We want the share of O replaced by N that brings the lattice parameter c of WO2 (rutile) to 2.75 Å, give or take 0.01 Å. Calculations with PBEsol, run in VASP 6.6.1, are used to find it. Worth bearing in mind that runs are limited to 0, 6.25, 12.5 and 25 %.

Starting at 6.25 %, the result is 2.72 Å.

The result falls short of the target, but one run alone says nothing about the direction, so 12.5 % is tried next and gives 2.75 Å.

That is within the tolerance of the target, so the search stops here after two runs.